The target is a maximum zone-centre phonon frequency without LO shift of 149.62 cm⁻¹ for Ge2Sb2Te5 (P-3m1), within 0.70 cm⁻¹. The setting to vary is biaxial strain in the (0001) plane. Each run uses rVV10 in the unnamed code. The settings at which a calculation may be performed are restricted to 0, +1, +2 and +3 %.

The search begins at +1 %. There the value is 154.40 cm⁻¹. Too high so far. One point cannot show the trend. The next run is at +3 %, and it gives 147.80 cm⁻¹.

Draw a straight line through the last two results. It meets the target near +2.4 %. The closest setting is +2 %, which gives 151.11 cm⁻¹. Between +2 % and +3 % there is no other setting. The target, 149.62 cm⁻¹, falls between their results. Neither is close enough. The best result is 151.11 cm⁻¹, from +2 %. Interpolating linearly gives an estimate of about +2.5 %.